The task: find the pressure that gives Bi2Se3 (Pnma) an effective electron mass of 0.254 mₑ, within 0.010 mₑ. We calculate with r2SCAN+rVV10 in VASP 6.6.1. All structures are first relaxed with LDA. Only then do we compute the values. Only a fixed set of settings is available: 0, 1.5, 3 and 6 GPa.

At 3 GPa the calculation gives 0.279 mₑ. Too high. To find the direction we need a second point. At 0 GPa the result is 0.441 mₑ.

The last step goes the wrong way. We turn to 6 GPa, on the other side. It gives 0.248 mₑ. This lies within the tolerance of the target, so the search ends.